### Worked exercise: finding the biaxial strain in the (001) plane that gives Be5Al4Fe2 (C2/m) a chosen mean nearest-neighbour distance

Problem: at which biaxial strain in the (001) plane does the mean nearest-neighbour distance of Be5Al4Fe2 (C2/m) reach 2.2882 Å, within 0.0030 Å? We answer this with calculations using SevenNet-l3i5 in SevenNet. The calculations are limited to the settings -3.6, -2.4, -1.2 and 0 %.

We begin at -2.4 %. The result is 2.2693 Å. Physics helps here: stretching a crystal usually moves its atoms apart. The current value is too low. So we move to 0 %. Its result is 2.3037 Å.

A linear estimate from the last two runs gives about -1.1 %. The nearest setting we can use is -1.2 %. There the value is 2.2864 Å. This lies within the tolerance, so we are done.